Films that contain tantalum: selection by density of states near the Fermi level

Which of 8 films that contain tantalum has a density of states near the Fermi level of 0.43 states/eV per atom, within 0.03 states/eV per atom? To answer this, the density of states near the Fermi level is computed with PBE, using VASP 6.6.1, for one candidate at a time.

For each candidate, the mean nearest-neighbour distance has already been calculated. These values are given in the table that follows.

| candidate | crystal structure | film | mean nearest-neighbour distance (Å) |
|---|---|---|---|
| TaVO4(010) | Cmmm | 10.1 Å | 1.968 |
| TaW(010) | Cmmm | 6.9 Å | 2.761 |
| Ta3WO8(010) | Cmmm | 3.5 Å | 1.977 |
| TaNbW2(001) | C2/c | 6.9 Å | 2.739 |
| TiTaS2(100) | Imm2 | 6.6 Å | 2.432 |
| TaN(10-10) | P-62m | 10.6 Å | 2.029 |
| TaNb2(001) | Fmmm | 7.0 Å | 2.810 |
| Zr2TaN3(10-10) | – | 8 Å, Ta at the surface | 2.205 |

In earlier results for films that contain tantalum, those with a larger mean nearest-neighbour distance mostly had a higher density of states near the Fermi level. The search relies on this trend when choosing candidates.

The search begins with TaNbW2(001), and the calculation gives 1.00 states/eV per atom.

The value exceeds the target. The next choice is TaN(10-10), which has a smaller mean nearest-neighbour distance of 2.029 Å, and the calculation gives 0.45 states/eV per atom.

Since this result is within the tolerance of the target value, the search among the candidates is complete.